Which of 9 single layers has an electron affinity of 3.9 eV, within 0.1 eV? The electron affinity is calculated with revPBE in SIESTA, one candidate at a time. From earlier calculations, the band gap is known for each candidate. The values are:

| candidate | band gap (eV) |
|---|---|
| MoO2 | 0.90 |
| WMoO4 | 1.10 |
| ZrIN | 0.72 |
| GeAs | 1.45 |
| GeP | 1.65 |
| WMoS4 | 1.60 |
| ZrSnS4 | 0.27 |
| ZnO | 1.17 |
| MoSe2 | 1.36 |

The search is guided by earlier results for single layers, in which a larger band gap mostly came with a smaller electron affinity.

1. First, GeAs is calculated. Result: 3.7 eV.
2. Below target, so the next candidate is MoSe2, with a smaller band gap of 1.36 eV. It gives 3.9 eV.

This matches 3.9 eV within the tolerance. The search ends here.